KCo2Hg9 (P6/mmm): transverse strain controlled by strain along [1-100] under uniaxial stress

Question: at which strain along [1-100] under uniaxial stress does the transverse strain of KCo2Hg9 (P6/mmm) reach -0.760 %, within 0.080 %? Calculations with PBE in VASP 6.6.1 answer it. Only the settings -2, -1, +1 and +2 % are available for runs.

At -1 % the first run gives 0.432 %.

So far the value is too high, and a crystal that is stretched in one direction usually shrinks across it. Hence the next run uses +2 %. Result: -0.786 %.

The result is close enough to -0.760 %, and the search is complete after two runs.